Identification of a crystal with a specified maximum zone-centre phonon frequency without LO shift among crystals that contain copper

From a set of 8 crystals that contain copper, a crystal with a maximum zone-centre phonon frequency without LO shift of 145 cm⁻¹, allowing a deviation of 20 cm⁻¹, is to be found. Each candidate is calculated individually in SIESTA at the PBE+D3(BJ) level.

The candidates are listed below together with their mean atomic mass, which is known beforehand.

```
candidate	mean atomic mass (u)
CuBr (zinc blende)	71.7
Na2CuBr3 (P-3m1)	58.2
InCuO2 (P6_3/mmc)	52.6
AlInCu2O4 (P-3m1)	41.6
MgCu2Se2 (P-4m2)	61.9
Li2CuBr3 (P-3m1)	52.9
CuAg2Br3 (P-3m1)	86.5
CuCl (wurtzite)	49.5
```

Among crystals that contain copper, earlier results show that the maximum zone-centre phonon frequency without LO shift is mostly lower where the mean atomic mass is higher. The candidates are chosen with this in mind.

A first calculation is made for Na2CuBr3, yielding 234 cm⁻¹.

This result is above the target, so a crystal with a higher mean atomic mass is taken next: MgCu2Se2, whose mean atomic mass is 61.9 u. It gives 306 cm⁻¹.

The result for MgCu2Se2 moved away from the target, contrary to the rule of thumb, which shows that the mean atomic mass is not the only factor. The search is continued. A higher mean atomic mass is sought in the next candidate because the last result lies above the target. This leads to CuBr, with 71.7 u, which gives 152 cm⁻¹.

The target is thereby met within the tolerance, and this crystal is taken as the one looked for.